# Effective electron mass among crystals of three elements

Among 12 crystals of three elements, which has an effective electron mass of 0.322 mₑ, within 0.020 mₑ? We calculate the effective electron mass for one candidate after another with PBEsol in VASP.

The table lists the minimum direct gap of every candidate, taken from earlier calculations.

\begin{tabular}{lr}
\hline
candidate & minimum direct gap (eV) \\
\hline
Na2SnSe3 (P-1) & 1.09 \\
Sc3GaN4 (C2/m) & 1.24 \\
K5Ba2Sb3 (I4/mmm) & 0.58 \\
SrTiO3 (Imma) & 1.91 \\
Mg3CdF8 (C2/m) & 5.17 \\
LuNbO4 (I4\_1/amd) & 4.03 \\
Mg3HgS4 (P-4m2) & 1.77 \\
Zn3CdF8 (C2/m) & 2.98 \\
Al5C3N (P6\_3mc) & 1.49 \\
LaAlS3 (R-3c) & 1.34 \\
HfGeO3 (I4/m) & 1.85 \\
InAlN2 (C2) & 0.97 \\
\hline
\end{tabular}

The choice is guided by a trend seen in earlier results for crystals of three elements: a larger minimum direct gap mostly comes with a larger effective electron mass.

Start with HfGeO3. The result is 0.432 mₑ. The result exceeds the target. We therefore choose Sc3GaN4, whose minimum direct gap is smaller (1.24 eV), and obtain 0.317 mₑ. The condition is satisfied, and the search is complete after two runs.